### Finding the thickness of a film with (0001) faces that gives TiZnO3 (R-3) a chosen mean nearest-neighbour distance

We look for the thickness of a film with (0001) faces that brings the mean nearest-neighbour distance of TiZnO3 (R-3) to 1.8890 Å within 0.0008 Å, using PBEsol in the unnamed code. Runs are possible at 4.6, 9.2, 13.8 and 18.4 Å, and at no other setting.

We begin with 18.4 Å. The result is 1.8915 Å. The run at the extreme setting returns a value above the target. This leaves settings on one side only, and the next candidate there is 9.2 Å. It yields 1.8843 Å. The runs at 9.2 Å and 18.4 Å bracket the target. We try 13.8 Å in between and obtain 1.8893 Å. With this run the target 1.8890 Å is met within the tolerance. The search is complete after three runs.